For Sc2O3 (R-3c), which strain along [1-100] under uniaxial stress brings the mean nearest-neighbour distance to 2.048 Å? We accept a result within 0.001 Å. Calculations are done with rev-vdW-DF2, using CP2K 2026.2. The setting is limited to a fixed set. It can take -3, -2, -1 and 0 %, and nothing in between.

At -1 %, the first run gives 2.060 Å.
We try -2 % next, because the value is too high and stretching a crystal usually moves its atoms apart. The run gives 2.054 Å.
Draw a straight line through the last two points. It hits the target near -3.0 %. The next run is at -3 % and gives 2.048 Å.
At -3 % we get 2.048 Å. This is within the tolerance, so the search ends here after three runs.

The table lists all runs described above, in the order they were made.

```json
[
  {"strain (%)": -1, "mean nearest-neighbour distance (Å)": 2.060},
  {"strain (%)": -2, "mean nearest-neighbour distance (Å)": 2.054},
  {"strain (%)": -3, "mean nearest-neighbour distance (Å)": 2.048}
]
```